Among 12 crystals of space group Fm-3m, we look for a formation energy of -0.7132 eV/atom, within 0.1000 eV/atom. Calculations with r2SCAN in VASP 6.6.1 handle one candidate at a time.

Each candidate's mean nearest-neighbour distance is already known from past calculations. The table gathers them in one place.

<table>
<tr><th>candidate</th><th>mean nearest-neighbour distance (Å)</th></tr>
<tr><td>Ba2ZrHfO6</td><td>2.258</td></tr>
<tr><td>Tl2SnI6</td><td>3.124</td></tr>
<tr><td>ZrHfCd2O6</td><td>2.203</td></tr>
<tr><td>RbTlCl3</td><td>2.901</td></tr>
<tr><td>CoSnF6</td><td>1.978</td></tr>
<tr><td>MgV2O6</td><td>1.922</td></tr>
<tr><td>Ba7Sr</td><td>4.525</td></tr>
<tr><td>Sr2HfSnO6</td><td>2.210</td></tr>
<tr><td>Sr2NbAlO6</td><td>2.087</td></tr>
<tr><td>Sr2GePbO6</td><td>2.105</td></tr>
<tr><td>Rb2AgBiCl6</td><td>2.897</td></tr>
<tr><td>K2ScAuCl6</td><td>2.736</td></tr>
</table>

The choice of candidates draws on a trend seen in crystals of space group Fm-3m. There, a larger mean nearest-neighbour distance mostly goes with a higher formation energy.

Starting with CoSnF6, we get -2.4626 eV/atom.

That is too low, so the next candidate should have a larger mean nearest-neighbour distance. The choice is Tl2SnI6, whose mean nearest-neighbour distance is 3.124 Å. It gives -0.6830 eV/atom.

This crystal matches -0.7132 eV/atom closely enough. The search is over.